Calculations with optB88-vdW in SIESTA were run one candidate at a time to find which of 10 crystals that contain rhodium gives a density of 7.114 g/cm³ within 0.300 g/cm³.

The mean atomic mass was known for each candidate in advance:

| candidate | mean atomic mass (u) |
|---|---|
| ScRhS (half-Heusler) | 60.0 |
| YRh2ReSi2 (Cmmm) | 89.5 |
| RhRu2 (C2/c) | 101.7 |
| Al4CuRh (I422) | 45.7 |
| RhO2 (rutile) | 45.0 |
| Ba3TaRhO7 (I4mm) | 67.3 |
| PtRh (P4/mmm) | 149.0 |
| Rh3Pb2S2 (R-3m) | 112.5 |
| AlRh (CsCl type) | 64.9 |
| Rh2B (Pnnm) | 72.2 |

For crystals that contain rhodium, earlier results indicated that the density was mostly higher where the mean atomic mass was higher. The search made use of this.

Run one was done for Al4CuRh and gave 4.852 g/cm³. To bring the value up, a higher mean atomic mass was needed. Ba3TaRhO7, at 67.3 u, was calculated and returned 7.330 g/cm³. The target of 7.114 g/cm³ was met by Ba3TaRhO7, at 7.330 g/cm³, after two runs.